On the biaxial strain in the (001) plane at which Sr2ZrRuO6 (I4/m) attains a set volume per atom

Sought: the biaxial strain in the (001) plane at which the volume per atom of Sr2ZrRuO6 (I4/m) reaches 13.929 Å³, within 0.030 Å³. This is answered by calculations with MACE-MPA-0 in MACE 0.3.16. Calculations are possible at 0, +1.2, +2.4 and +3.6 % and at no other setting.

A first run at +1.2 % gives 13.693 Å³. So far the result is too low. It is known that stretching a crystal usually gives it more volume. The next setting was therefore +2.4 %, which gave 13.911 Å³. This result lies within the tolerance, so no further runs are needed. Total: two runs.